This section searches 10 crystals of three elements for a minimum direct gap of 3.59 eV, with a tolerance of 0.10 eV. Each candidate is calculated in turn with optB88-vdW using VASP. Structural relaxation preceded these calculations and was performed with PBE.

The table below lists each candidate together with its mean atomic mass, which is known beforehand.

```
candidate  structure  mean atomic mass (u)
GeSn3O8         Immm                  46.4
ZrTi3O8        P-4m2                  30.2
RbAlH4         I-4m2                  19.4
KAu3S2          C2/m                 115.7
KAlH4          I-4m2                  11.7
Na2SO4          Cmcm                  20.3
CsAlH4         I-4m2                  27.3
NaAlH4         I-4m2                   9.0
AlTlH4         I-4m2                  39.2
RbBiO2          R-3m                  81.6
```

Among crystals of three elements, a higher mean atomic mass mostly goes with a smaller value of minimum direct gap, according to earlier results. The search makes use of this.

Starting with RbAlH4, the minimum direct gap is found to be 4.41 eV. Too high a value calls for a higher mean atomic mass, so AlTlH4 (39.2 u) follows. It gives 3.58 eV. This crystal fulfils the condition, which concludes the search.